Among 14 sheets that contain cadmium, I looked for one with an ionisation energy of 7.1 eV, within 0.1 eV, calculating one at a time with PBE+D3(BJ) in Quantum ESPRESSO.

Earlier calculations already give the band gap of every candidate, listed below.

| candidate | form | band gap (eV) |
|---|---|---|
| Cd2AsI | single layer | 0.33 |
| MgCdCl4 | 2 layers | 4.20 |
| Cd3HgBr3Cl5 | single layer | 2.66 |
| CdHgBr4 | 2 layers | 2.01 |
| Cd2HgCl6 | 2 layers | 2.70 |
| CdPb3O4 | 2 layers | 1.43 |
| CdGeI6 | single layer | 0.35 |
| ZnCdCl4 | 3 layers | 3.83 |
| CdBiClO2 | 2 layers | 3.03 |
| ZnCd2Cl6 | 2 layers | 3.86 |
| ZnCd3Cl8 | 2 layers | 3.77 |
| CdCl2 | 5 layers | 3.53 |
| CdHgCl4 | single layer | 2.74 |
| CdF2 | parallel, F over Cd | 3.41 |

The guide here was a trend from earlier results for sheets that contain cadmium, in which a larger band gap mostly comes with a higher ionisation energy.

The first candidate was ZnCdCl4, and its ionisation energy came out as 7.8 eV. That is too high, so the next candidate needed a smaller band gap: CdBiClO2, with 3.03 eV. It gave 7.1 eV. Since this is within the tolerance, this crystal is the answer, found after two runs.